Using MACE 0.3.16 with MACE-MPA-0+D3(BJ), runs at several settings were made to find the pressure at which the lattice parameter a of Ta2InBiSe8 (P2) is 5.887 Å, within 0.008 Å. Only the settings 0, 0.5, 1, 1.5 and 2 GPa were available for the runs.

A first run was made at 2 GPa and gave 5.731 Å. It is known that pressure usually shortens the lattice parameters. As the current value was too low, this pointed towards 1 GPa, and that run returned 5.793 Å.

From a linear estimate based on the last two runs, the target should be reached at about -0.52 GPa. Running at the nearest available setting, 0 GPa, gives 5.888 Å. This is close enough to the target of 5.887 Å, so the search ended after three runs.